Determination of the share of F replaced by Br at which NaF (rock salt) attains a specified transverse speed of sound

For NaF (rock salt), the share of F replaced by Br is to be found at which the transverse speed of sound equals 2.274 km/s within 0.070 km/s. Runs are made with PBE in GPAW. The available settings are restricted to 0, 25, 50, 75 and 100 %.

A first calculation is made at 100 %, with the result 1.892 km/s. At the outermost setting used in the first run, the value came out too low, which leaves only the settings on one side. Of these, 50 % is taken next and gives 2.309 km/s. With this result inside the tolerance, the search is complete after two runs.